The aim of this search is to identify, among 8 crystals that contain iron, one whose orbital moment of the most magnetic element equals -0.0135 μB to within 0.0010 μB. Each candidate was calculated individually with GPAW 26.7.0 at the LDA level. For reference, the values of maximum atomic spin moment obtained in earlier calculations are summarised below for all candidates.

```
candidate              max. spin moment of an atom (μB)
FeNi (P4/mmm)                                     2.277
FeCu (P4/mmm)                                     2.243
MnFe (CsCl type)                                  1.575
FePt (P4/mmm)                                     2.680
Fe2CoGe (F-43m)                                   2.488
MnFe2Co (P4/mmm)                                  2.017
Ti2MnAl2FePt2 (P-4m2)                             0.953
MnFe3Co2 (P-3m1)                                  2.362
```

The choice of the next candidate draws on earlier results for crystals that contain iron, in which a larger maximum atomic spin moment was mostly accompanied by a higher orbital moment of the most magnetic element. Starting with FeNi, the calculated orbital moment of the most magnetic element is 0.0667 μB. The value lies above the target. The next candidate, Ti2MnAl2FePt2, has a smaller maximum atomic spin moment of 0.953 μB and yields -0.0129 μB. This crystal is therefore the one sought, and the search ends here.